Finding the biaxial strain in the (0001) plane that gives W2Te3Se (P3m1) a chosen mean nearest-neighbour distance

The aim is to find the biaxial strain in the (0001) plane at which W2Te3Se (P3m1) has a mean nearest-neighbour distance of 2.664 Å, within 0.001 Å. The runs use SevenNet-l3i5+D3(BJ) in SevenNet 0.13.0. Calculations are available only at -2.4, -1.6, -0.8 and 0 %.

The search starts at -2.4 %. This gives 2.658 Å.

So far the value was too low. The search moved to -0.8 % because stretching a crystal usually moves its atoms apart. This run gave 2.664 Å. This is close enough to the target. The search took two runs in all.